Which of 11 crystals that contain phosphorus has a minimum optical phonon frequency of 71 cm⁻¹, within 6 cm⁻¹? We calculate the minimum optical phonon frequency one candidate at a time with r2SCAN in VASP 6.6.1. The table below lists the mean nearest-neighbour distance for every candidate, taken from earlier calculations.

| candidate | structure | mean nearest-neighbour distance (Å) |
|---|---|---|
| GaInAsP | Pmm2 | 2.457 |
| Al3As2P | P3m1 | 2.412 |
| Al2InP3 | I-4m2 | 2.404 |
| Mg3Sb2P4 | P-43m | 2.637 |
| AlIn3Sb2P2 | Amm2 | 2.572 |
| Al5GaP6 | P-4m2 | 2.368 |
| InCdPS | R3m | 2.536 |
| AlGa2Sb2P | P3m1 | 2.510 |
| RuP2 | Pnnm | 2.272 |
| Ga2PN | P-4m2 | 2.105 |
| AlBP2 | P-4m2 | 2.120 |

For crystals that contain phosphorus, earlier results suggest that the minimum optical phonon frequency is mostly lower where the mean nearest-neighbour distance is larger, and the search follows this trend. AlBP2 comes first, and its minimum optical phonon frequency is 204 cm⁻¹. To bring the value down, the search moves to a larger mean nearest-neighbour distance and takes InCdPS (2.536 Å), which gives 48 cm⁻¹. The last two results point, on a straight line, to a mean nearest-neighbour distance of about 2.475 Å. The nearest remaining crystal is GaInAsP, with 2.457 Å, giving 70 cm⁻¹. This is the crystal we were after, which completes the search.